# Strain along [010] under uniaxial stress needed for a given band gap in Si7Ge4Sn (Cm)

Runs with LDA in CP2K 2026.2 are used to find the strain along [010] under uniaxial stress at which Si7Ge4Sn (Cm) reaches a band gap of 0.307 eV. A deviation of up to 0.003 eV is accepted. The geometries used here were relaxed with r2SCAN first. Runs are possible only at 0, +0.75, +1.5 and +2.25 %.

The search begins with a run at 0 %, which gives 0.221 eV. The first run sat at the edge of the available settings. Its value came out too low. All remaining candidates lie on one side, and +1.5 % is next. It yields 0.313 eV. The target is bracketed by the runs at 0 % and +1.5 %. We run at +0.75 % in between and get 0.296 eV. The search ends without a match. Settings +0.75 % and +1.5 % are neighbours, and 0.307 eV falls between their results. Neither lies within the tolerance. Closest is +1.5 %, which gives 0.313 eV. Interpolating between the two results gives about +1.24 %.

The table gives each run in the sequence in which it was done.

```
strain (%)  band gap (eV)
0                   0.221
1.5                 0.313
0.75                0.296
```